Tuning the density of GaCuO2 (P3m1) by pressure

At which pressure does GaCuO2 (P3m1) have a density of 5.58 g/cm³, within 0.01 g/cm³? This is determined with SevenNet-l3i5 calculations in SevenNet 0.13.0. Permitted settings for the runs are 0, 2, 4 and 6 GPa. Intermediate values are not available.

Starting at 2 GPa gives 5.67 g/cm³.

The current value is too high, and pressure raises the density. The search therefore moves to 0 GPa. The result there is 5.58 g/cm³.

With this result inside the tolerance, the search ends. It took two runs.